The question here is what biaxial strain in the (100) plane brings the strain normal to the plane of Na2NiH4Se2O10 (P-1) to −1.06 %, to within 0.10 %. Calculations with PBE in SIESTA 5.4.2 answer it. Calculations were possible at -2, -1, +1 and +2 %, and at no other settings.

At +2 % the result is −1.51 %. A crystal that is stretched in a plane usually gets thinner across it. Given that the value is too low, +1 % is the sensible next setting, and it gives −0.79 %. This search ends without a match. The target, −1.06 %, falls between the results for the neighbouring settings +1 % and +2 %, and neither is close enough. +1 % comes nearest, with −0.79 %. A linear estimate puts the target at roughly +1.4 %.